PBEsol calculations in GPAW, done one candidate at a time, are used to find which of 10 crystals of space group Amm2 that contain arsenic has a mean nearest-neighbour distance within 0.006 Å of 2.485 Å.

The table gives the known mean atomic mass of every candidate.

```
candidate    mean atomic mass (u)
In4SbAs3                   100.73
Ta2AsP                     116.95
Al2Ga2SbAs3                 67.49
Al4SbAsP2                   45.82
ZnSn5BiAsP2                100.48
Ga3InAs4                    77.96
AlGa3Sb3As                  84.54
Li4SiSnAs4                  47.42
Ga2In2Sb3As                101.16
Ga3AlAs4                    66.98
```

The choice is guided by earlier results for crystals of space group Amm2 that contain arsenic, in which a higher mean atomic mass mostly goes with a larger mean nearest-neighbour distance. Starting with Al4SbAsP2, we obtain 2.429 Å. The value is too low. Ga3AlAs4, whose mean atomic mass is higher at 66.98 u, comes next and gives 2.461 Å. From a straight line through the two most recent results, the target corresponds to a mean atomic mass of about 82.85 u. The closest remaining crystal is AlGa3Sb3As (84.54 u), with a result of 2.570 Å. We next take Al2Ga2SbAs3, whose mean atomic mass of 67.49 u is closest to the linear estimate of 70.85 u from the last two results. It gives 2.486 Å. With this result inside the tolerance, the search stops here, after four runs.